# Matching a required mean nearest-neighbour distance among crystals of space group I4/mmm that contain nitrogen

Among 15 crystals of space group I4/mmm that contain nitrogen, which one reaches a mean nearest-neighbour distance of 2.222 Å within 0.020 Å? LDA calculations in SIESTA test one candidate at a time.

The mean atomic mass of each candidate is already known:

```
candidate,mean atomic mass (u)
Hf2Ru3N5,73
Nb4CN2,59
MgN2,17
Hf4CN2,108
Hf4TiN5,83
SrN2,39
Sc2AlN3,26
Hf3C2N,96
Hf2Ti3C2N3,57
Hf2W3N5,98
Hf2Mo3N5,71
Zr3C2N,52
Hf2Ti3N5,57
Mo4N3,61
Ti3C2N,30
```

Earlier results for crystals of space group I4/mmm that contain nitrogen show that those with a higher mean atomic mass mostly have a larger mean nearest-neighbour distance. This guides the choice among the candidates. Starting with SrN2, the result is 1.669 Å. Since the value lies below the target, Hf4CN2 is chosen next for its higher mean atomic mass of 108 u. It yields 2.209 Å. This crystal meets the target of 2.222 Å within the tolerance and is the one that was looked for.